Selecting from crystals of four elements on the basis of Young's modulus

Which of 13 crystals of four elements has a Young's modulus of 275.1 GPa, within 8.0 GPa? The Young's modulus is calculated with SevenNet-l3i5 in SevenNet 0.13.0 for one candidate at a time.

Values of the volume per atom for all candidates are available from earlier calculations and appear below.

| candidate | volume per atom (Å³) |
|---|---|
| GaInCdSe4 (I-4) | 28.56 |
| Sr2ZrHfO6 (P4mm) | 14.55 |
| Li4Fe3MoP4 (Amm2) | 14.18 |
| Si4Ge3SnC2 (Cm) | 17.64 |
| SiGe2SnO8 (Immm) | 10.01 |
| LaNbSi2O8 (I-4m2) | 12.14 |
| Al2In3As3P2 (Cm) | 25.91 |
| Al5SbAs3P (R3m) | 24.21 |
| LaLuNb2O8 (C2) | 13.22 |
| Zr4PdPt3Si4 (Pm) | 16.64 |
| LuRe2SiC (Cmcm) | 15.44 |
| TiNbVN3 (Imm2) | 9.80 |
| AlGaInN3 (P2_1) | 12.59 |

Earlier results for crystals of four elements show that those with a larger volume per atom mostly have a lower Young's modulus, which guides the choice among these candidates.

For Li4Fe3MoP4, the first candidate, the result is 86.6 GPa. Since the result is too low, the next candidate has a smaller volume per atom. This is TiNbVN3, at 9.80 Å³, and it gives 278.6 GPa. The crystal thus meets the target within the tolerance, and the search ended.